At which strain along [111] under uniaxial stress does the volume per atom of Si (diamond) reach 20.51 Å³? A deviation of 0.02 Å³ is allowed. The runs use WC in SIESTA 5.4.2. The settings at which a calculation may be performed are restricted to -1, 0, +1 and +2 %.

The first result is 20.39 Å³. It comes from the run at 0 %. So far the result was too low. It is known that stretching a crystal usually gives it more volume. That pointed to +1 % as the next setting. The run gave 20.52 Å³. The value is close enough to the target. No further runs are needed.